Adjusting biaxial strain in the (001) plane to reach a chosen density in HfTiPb2O6 (Fm-3m)

For HfTiPb2O6 (Fm-3m), the density depends on the biaxial strain in the (001) plane. Runs with PET-MAD-S 1.6+D3(BJ) in UPET find the biaxial strain in the (001) plane that gives 9.70 g/cm³, within 0.01 g/cm³. The choice of setting is limited to -2.25, -1.5, -0.75 and 0 %.

Run 1 is at -1.5 %. It gives 9.62 g/cm³. Result so far: too low. From physics, stretching a crystal usually lowers its density. The search therefore continues with -2.25 %, which gives 9.71 g/cm³. This matches 9.70 g/cm³ within the tolerance. The search stops after two runs.